# A target mean nearest-neighbour distance among crystals that contain oxygen

This search goes through 11 crystals that contain oxygen one at a time, calculating the mean nearest-neighbour distance with rigid-ion Morse in LAMMPS 22 Jul 2025, until one reaches 2.0840 Å within 0.0200 Å.

The candidates with their known mean atomic mass:

| candidate | mean atomic mass (u) |
|---|---|
| Mg3ZnGe2O8 (R-3m) | 29 |
| MnO (rock salt) | 35 |
| Mg2Sn3O8 (C2/m) | 41 |
| Zr3SnO8 (Immm) | 43 |
| ScAlO3 (R-3c) | 24 |
| TiSiO4 (R-3m) | 23 |
| Sr2ZrSnO6 (Amm2) | 48 |
| Ba2SiO4 (I4/mmm) | 52 |
| Sr2CaTi3O9 (Cmmm) | 34 |
| Fe2O3 (R-3c) | 32 |
| CaCoSi2O6 (C2/c) | 25 |

The choice is guided by earlier results for crystals that contain oxygen: in these, a higher mean atomic mass usually comes with a larger mean nearest-neighbour distance.

For Sr2ZrSnO6, the first candidate, the mean nearest-neighbour distance is 2.2139 Å. The value is too high, so the next candidate, Mg2Sn3O8, has a lower mean atomic mass (41 u). It yields 2.0108 Å. Linearly, the target should lie at a mean atomic mass of about 44 u. The nearest remaining crystal is Zr3SnO8 (43 u), which gives 2.0740 Å. So this is the one, and the search is complete after three runs.